Selecting from crystals that contain tin by band gap

Which of 10 crystals that contain tin has a band gap of 4.121 eV, within 0.200 eV? We calculate the band gap with G0W0@PBEsol in VASP, one candidate at a time. All structures enter these calculations after a prior relaxation with LDA.

The table below gives the known mean atomic mass of each candidate.

```json
[
  {"candidate": "HfPdSn (half-Heusler)", "mean atomic mass (u)": 134.54},
  {"candidate": "MgSnO3 (R-3)", "mean atomic mass (u)": 38.20},
  {"candidate": "HfPtSn (half-Heusler)", "mean atomic mass (u)": 164.09},
  {"candidate": "Hf3SnO8 (P-4m2)", "mean atomic mass (u)": 65.18},
  {"candidate": "SnPbO3 (Amm2)", "mean atomic mass (u)": 74.78},
  {"candidate": "GeSnO3 (Amm2)", "mean atomic mass (u)": 47.87},
  {"candidate": "Sr2TiSnO6 (P4mm)", "mean atomic mass (u)": 43.78},
  {"candidate": "MgZnSn2O6 (R3)", "mean atomic mass (u)": 42.31},
  {"candidate": "Si2Ge3Sn (Imm2)", "mean atomic mass (u)": 65.46},
  {"candidate": "SnSiO3 (Amm2)", "mean atomic mass (u)": 38.96}
]
```

The choice of the next candidate follows a trend seen in earlier results for crystals that contain tin: a higher mean atomic mass mostly comes with a smaller band gap.

We begin with SnPbO3, which gives 2.872 eV.

Since the result falls short of the target, the next candidate has a lower mean atomic mass. We take Sr2TiSnO6 (43.78 u) and find 5.169 eV.

A straight line through the last two results puts the target at a mean atomic mass of about 57.92 u. Among the remaining candidates, Hf3SnO8 comes nearest (65.18 u), and it gives 4.241 eV.

The crystal therefore satisfies the condition, and the search stops here.